Crystals that contain gallium: screening by shear modulus

Which of 10 crystals that contain gallium has a shear modulus of 97.8 GPa, within 1.0 GPa? The shear modulus is calculated with PBE+D3(BJ) in GPAW 26.7.0, one candidate at a time. Earlier calculations provide the mean nearest-neighbour distance for all candidates, as shown here.

```
candidate	structure	mean nearest-neighbour distance (Å)
Li5GaTeN2	P4/mmm	2.0861
GaN	zinc blende	1.9798
GaSe	P6_3mc	2.4666
GaCuS2	P4/mmm	2.4693
Ga4Te2SeS	P3m1	2.4994
Ga3As2P	P3m1	2.4207
GaInSe2	P6_3mc	2.5694
GaTe	P6_3/mmc	2.5631
Ga2AsP	P-4m2	2.4082
GaSb	zinc blende	2.6530
```

Earlier results for crystals that contain gallium show that those with a larger mean nearest-neighbour distance mostly have a lower shear modulus. This trend guides the choice of candidates, and it applies only to crystals that contain gallium. First candidate: GaTe, giving 17.4 GPa. Too low: the search moves to a smaller mean nearest-neighbour distance, choosing GaN (1.9798 Å). The result is 97.6 GPa. The search stops here, since this crystal meets the target. Total: two runs.